For TaNbSiC (R3m), the pressure is to be found at which the density comes to 9.371 g/cm³, with a tolerance of 0.020 g/cm³. The runs are done with PET-OMat-S in UPET. Runs may be carried out at 0, 2.5, 5 and 10 GPa, and at no other settings.

First, 0 GPa is tried. This gives 9.135 g/cm³. It is known that pressure raises the density. With the current value too low, the search was therefore moved to 2.5 GPa, which gave 9.257 g/cm³. From a straight line through the last two results, the target is expected near 4.8 GPa. The run is made at 5 GPa and gives 9.376 g/cm³. This result is accepted, as it falls within the tolerance of the target. The search required three runs.